### Selecting the share of Se replaced by Te for a given lattice parameter a in In4Se3S (single layer)

At which share of Se replaced by Te does the lattice parameter a of In4Se3S (single layer) come to 4.0552 Å, within a tolerance of 0.0100 Å? Calculations with MACE-MPA-0, carried out in MACE 0.3.16, are used to answer this. Runs were possible at 0, 33.3, 66.7 and 100 % only, and the discussion below is confined to these settings.

The first calculation, at 100 %, gives 4.2701 Å. The value obtained at the extreme setting used first is too high. This leaves only the settings on one side to be examined, beginning with 33.3 %, for which the calculation gives 4.1202 Å.

Drawing a straight line through the two most recent results, the target would be met at approximately 4 %. The calculation is therefore made at 0 %, the nearest available setting, and gives 4.0573 Å. As this value is within the tolerance of the target, the search is concluded, having required three runs in total.

The runs described above are collected in the table below, in the order in which they were carried out.

```
share replaced (%)   a (Å)
100                 4.2701
33.3                4.1202
0                   4.0573
```